The aim is to find, among 12 crystals of two elements, a crystal whose refractive index at 589 nm with excitons is 2.9 within 0.1. We use HSE06+BSE in VASP and calculate one candidate at a time. The crystal structures were relaxed beforehand with r2SCAN+D3(BJ).

The mean atomic mass is already known for every candidate and is listed below.

\begin{tabular}{lr}
\hline
candidate & mean atomic mass (u) \\
\hline
BeS (NiAs type) & 21 \\
BeS (P-3m1) & 21 \\
PtO2 (CdI2 type) & 76 \\
BeS (wurtzite) & 21 \\
SiS2 (Ibam) & 31 \\
BeSe (NiAs type) & 44 \\
BeSe (P-3m1) & 44 \\
BeTe (P-3m1) & 68 \\
BeSe (zinc blende) & 44 \\
BeSe (wurtzite) & 44 \\
PdO2 (CdI2 type) & 46 \\
BeS (zinc blende) & 21 \\
\hline
\end{tabular}

The choice is guided by a trend seen in earlier results for crystals of two elements: a higher mean atomic mass mostly means a higher refractive index at 589 nm with excitons.

Our first choice is PtO2, with a result of 3.1. This is too high, so we go to a crystal with a lower mean atomic mass: BeTe, whose mean atomic mass is 68 u. It gives 2.9. This crystal is the one we were looking for.